Which of 8 crystals that contain praseodymium has a volume per atom of 26.77 Å³, within 1.00 Å³? We calculate the volume per atom with PBE in VASP, one candidate at a time.

For each candidate we already know the mean atomic mass. The table lists it.

```
candidate  structure  mean atomic mass (u)
SrPrI         P4/nmm                118.48
PrIrH2        P4/mmm                 83.79
KPrBr4        P4/mmm                 83.27
PrYSe3            P1                 93.35
Pr2B        P6_3/mmc                 97.54
PrScO         P6_3mc                 67.29
KPrI4          P-6m2                114.60
PrScO           R-3m                 67.29
```

Earlier results for crystals that contain praseodymium show that those with a higher mean atomic mass mostly have a larger volume per atom. We use this to guide the choice. First candidate: PrIrH2. Its volume per atom is 10.89 Å³. That is too low. So next we pick a crystal with a higher mean atomic mass: KPrI4, at 114.60 u. It gives 73.88 Å³. A linear estimate through the last two points gives a mean atomic mass of about 91.56 u. Among the remaining crystals, PrYSe3 is nearest (93.35 u). We get 36.21 Å³. After three runs, the search stops here without a match. The results so far, read together with the rule that guided the search, put the wanted mean atomic mass between 83.79 u and 93.35 u. None of the untried candidates falls in that range. The closest result was for PrYSe3, at 36.21 Å³.